**Finding the biaxial strain in the (110) plane that gives Ba2TiSnO6 (P4/mmm) the wanted in-plane stress**

The question addressed here is at which biaxial strain in the (110) plane the in-plane stress of Ba2TiSnO6 (P4/mmm) reaches 2.443 GPa, within 0.300 GPa, and calculations with the chgnet package at the CHGNet 0.3.0 level are used to answer it. In practice this question can only be addressed at -1, -0.5, +0.5 and +1 %, since these are the only settings at which runs are possible.

The opening run is made at +0.5 % and returns 1.334 GPa. The result so far was too low, and since more stretching needs more tensile stress, the next run used +1 %, which gave 2.548 GPa. As this result falls within the tolerance around the target of 2.443 GPa, the search stopped at this point.